The question here is which strain along [001] under uniaxial stress brings the density of BaSrHf2O6 (P4/mmm) to 7.89 g/cm³, within 0.01 g/cm³. I ran CHGNet 0.3.0+D3(BJ) in the chgnet package to find it. The available runs cover -1, -0.5, 0, +0.5 and +1 % and nothing in between.

The first run, at +1 %, gives 7.82 g/cm³.

At this point the value was too low, and it is known that stretching a crystal usually lowers its density. Following that, I tried 0 %, which gave 7.86 g/cm³.

I go further in the same direction, to −0.5 %, and obtain 7.89 g/cm³.

This result meets the target within the tolerance, and three runs were enough.